### Finding a crystal with a given maximum atomic spin moment among films with (010) faces

Task: find which of 13 films with (010) faces had a maximum atomic spin moment of 2.6 μB, within 0.1 μB. The maximum atomic spin moment was calculated with LDA in SIESTA, one candidate at a time. Structures used here came from an earlier relaxation with PBEsol. Known from previous calculations, the density of states near the Fermi level of the candidates was as follows.

```
candidate	crystal structure	film	DOS within 0.2 eV of the Fermi level (states/eV per atom)
FeCo(010)	Cmme	7.9 Å	1.24
Co3B(010)	Pnma	9.8 Å	1.25
NbMnP(010)	Pnma	5.4 Å	1.05
Fe3Te4S2(010)	–	9 Å, S at the surface	0.69
Fe2Sb3P(010)	–	13 Å, P at the surface	0.65
TaCrN2(010)	Cm	4.1 Å	0.78
FeB4(010)	Pnnm	7.9 Å	0.35
Li2VMoO4(010)	C2/m	4.1 Å	0.34
TiVO4(010)	Cmmm	6.5 Å	0.33
Fe3Te4Se2(010)	–	9 Å, Se at the surface	0.88
CrCo2Pd3O6(010)	C2/m	12.8 Å	0.54
MnFe2Co2(010)	Imm2	3.5 Å	1.41
TiTaAl3Co(010)	Amm2	3.8 Å	0.78
```

Guide for the choice: in earlier results for films with (010) faces, those with a higher density of states near the Fermi level mostly also had a larger maximum atomic spin moment.

Started with CrCo2Pd3O6(010), which gave 2.4 μB. To bring the value up toward the target, a higher density of states near the Fermi level was tried: Fe2Sb3P(010), at 0.65 states/eV per atom, which gave 0.7 μB. The result for Fe2Sb3P(010) moved away from the target, against the rule of thumb, so the density of states near the Fermi level was not all that counted. The search went on. Since the value was too low, the next candidate needed a higher density of states near the Fermi level. FeCo(010), at 1.24 states/eV per atom, was run and gave 2.7 μB. The value fell within the tolerance, so the search ended with this crystal.